# In search of the right strain along [010] under uniaxial stress: the minimum direct gap of ZrSnSe2S2 (C2)

The aim here is to find the strain along [010] under uniaxial stress at which ZrSnSe2S2 (C2) attains a minimum direct gap of 1.398 eV, to within 0.006 eV. The answer comes from calculations with r2SCAN, run in VASP. Relaxation of the crystal structures preceded these calculations and was carried out with PBE. Calculations are available only at the following settings: -3, -1.5, 0, +1.5 and +3 %.

The first run, at 0 %, gives 1.353 eV. Too low, then, though one run cannot tell which way to adjust. A second run at +3 % produces 1.288 eV. On a linear estimate from the last two runs, the target lies near -2.1 %. The nearest setting on offer is -1.5 %, with a result of 1.379 eV. The two latest results, joined by a straight line, suggest about -2.4 %. At -3 %, the closest available value, the calculation gives 1.401 eV. With this result inside the tolerance, the search is complete after four runs.